Searching crystals of space group R-3m for a crystal of given mean nearest-neighbour distance

The task is to find which of 12 crystals of space group R-3m reaches a mean nearest-neighbour distance of 2.628 Å ±0.030 Å. Candidates are run one by one with SevenNet-0 in SevenNet 0.13.0.

Known mean atomic mass of each candidate:

```
candidate,mean atomic mass (u)
PbSnS2,98
YCuO2,46
GaInP2,62
KSbO2,48
RbBiF4,62
NaCrSe2,58
Co4NiSi10,38
Al4NiAg3,61
Sn5Se3S2,89
SrZrN2,52
AgSbF4,51
Co3Cu,60
```

Among crystals of space group R-3m, those with a higher mean atomic mass have mostly had a larger mean nearest-neighbour distance in earlier results. That guides which candidate to try.

1. Co3Cu goes first and gives a mean nearest-neighbour distance of 2.494 Å.
2. Too low. A higher mean atomic mass should help, so the next candidate is GaInP2, with a mean atomic mass of 62 u. It gives 2.637 Å.

So this one matches 2.628 Å, and the search ends here.